Question: which of these 11 crystals that contain tin reaches an isotopically pure lattice thermal conductivity at 300 K of 8 W/(m K), within 1 W/(m K)? We answer it with PBEsol in the unnamed code, one candidate per run.

For each candidate, the Debye temperature is known from earlier work. Here are the values.

```json
[
  {"candidate": "PtSnSe4 (Imma)", "elastic Debye temperature (K)": 204.2},
  {"candidate": "ZnSnAsP (I2_12_12_1)", "elastic Debye temperature (K)": 308.4},
  {"candidate": "SnPb3Te4 (C2/m)", "elastic Debye temperature (K)": 194.8},
  {"candidate": "PtSnS4 (Imma)", "elastic Debye temperature (K)": 267.4},
  {"candidate": "Ge5SnN8 (R-3m)", "elastic Debye temperature (K)": 712.7},
  {"candidate": "Si5GeSn2 (Cmm2)", "elastic Debye temperature (K)": 386.6},
  {"candidate": "Si4Sn (C2/m)", "elastic Debye temperature (K)": 446.1},
  {"candidate": "SnO2 (Pbcn)", "elastic Debye temperature (K)": 497.5},
  {"candidate": "Si5Sn2Pb (Cmm2)", "elastic Debye temperature (K)": 298.8},
  {"candidate": "Ba3TiSn2O9 (P-3m1)", "elastic Debye temperature (K)": 530.6},
  {"candidate": "MgAg2SnSe4 (I-42m)", "elastic Debye temperature (K)": 175.4}
]
```

Which candidate comes next? For crystals that contain tin, earlier results help. A higher Debye temperature there mostly means a higher isotopically pure lattice thermal conductivity at 300 K.

1. For Si5GeSn2, the first candidate, the isotopically pure lattice thermal conductivity at 300 K is 33 W/(m K).
2. This is too high. So we pick a crystal with a lower Debye temperature: MgAg2SnSe4, with 175.4 K. It gives 1 W/(m K).
3. From the last two points, a straight line suggests a Debye temperature near 221.6 K. We take PtSnSe4, which has 204.2 K. The result is 8 W/(m K).

This matches the target of 8 W/(m K). The search ends here.